### Pressure as a control of the minimum direct gap in NaLi2F3 (Immm)

For NaLi2F3 (Immm), we seek the pressure giving a minimum direct gap of 10.438 eV, with a tolerance of 0.030 eV, from HSE06@PBE calculations carried out in GPAW. Prior to these calculations, the structures were relaxed with PBEsol. Calculations are available only at 0, 1.5, 3, 4.5 and 6 GPa.

The calculation at 0 GPa, the starting point, gives 9.774 eV.

At the extreme setting the first result was too low, which leaves settings on one side only. The next run, at 3 GPa, gave 10.118 eV.

From the last two runs, a linear estimate puts the target at about 5.8 GPa. The closest available setting is 6 GPa, which gives 10.418 eV.

With this, the search for 10.438 eV is complete after three runs.